**Debye temperature across crystals that contain sodium: search for a target value**

We search 10 crystals that contain sodium for a Debye temperature of 451 K, within 5 K, running PBE in VASP on a single candidate at each step.

The following table lists the volume per atom for each candidate, taken from earlier calculations.

```
candidate	volume per atom (Å³)
NaNbO3 (R3c)	12.335
Na3Ag2Cl5 (C2/m)	22.591
NaLi3Br4 (Pm-3m)	22.777
Na3LiBr4 (Pm-3m)	26.041
Na2HCl (R-3m)	19.036
Na3As (P6_3/mmc)	25.399
Na4Au2SbAs (Amm2)	24.788
Na2BrF (P4/mmm)	21.497
Na3Li4AgS4 (P-43m)	19.373
NaPt2 (cubic Laves)	18.118
```

For crystals that contain sodium, earlier results indicate that the volume per atom and the Debye temperature mostly move in opposite directions. The search therefore picks candidates by their volume per atom. A calculation on NaPt2 opens the search and returns 292 K. To bring the result up toward the target, we choose a smaller volume per atom: NaNbO3 with 12.335 Å³, giving 453 K. This crystal is the one the search looks for, so the search ends here.